### Picking out a crystal with the right maximum zone-centre phonon frequency without LO shift from crystals of three elements

Our goal is a crystal with a maximum zone-centre phonon frequency without LO shift of 200 cm⁻¹, within 20 cm⁻¹, chosen from 11 crystals of three elements. The calculations use PET-OMat-S in UPET, and we run them for one candidate at a time. For each candidate, the mean nearest-neighbour distance is already known from earlier calculations. The table that follows lists them.

| candidate | mean nearest-neighbour distance (Å) |
|---|---|
| CuAgPt2 (Heusler) | 2.707 |
| TiSi3O8 (Cmmm) | 1.803 |
| LuInCo2 (Pmma) | 2.547 |
| NbVO4 (P-42_1m) | 1.993 |
| TiAgRu2 (I-4m2) | 2.744 |
| PbAs2O6 (P-31m) | 1.952 |
| GaAlN2 (P4/mmm) | 2.087 |
| TiMoN (I4_1md) | 2.036 |
| In6Sb5N (P-4m2) | 2.727 |
| Ga2Ru3Sb2 (C2/m) | 2.577 |
| Ti5SnN6 (C2/m) | 2.151 |

Among crystals of three elements, a larger mean nearest-neighbour distance mostly goes together with a lower maximum zone-centre phonon frequency without LO shift, as earlier results show. This gives us a useful hint for choosing the next candidate.

We begin the search with PbAs2O6. The result is 697 cm⁻¹. To bring the value down, a crystal with a larger mean nearest-neighbour distance is needed. Ga2Ru3Sb2, with a mean nearest-neighbour distance of 2.577 Å, gives 239 cm⁻¹. A linear estimate from the last two results suggests a mean nearest-neighbour distance of about 2.630 Å. Among the crystals still left, CuAgPt2 is nearest, at 2.707 Å. Its result is 186 cm⁻¹. This falls within the tolerance, so the search is complete after three runs, and this crystal is our answer.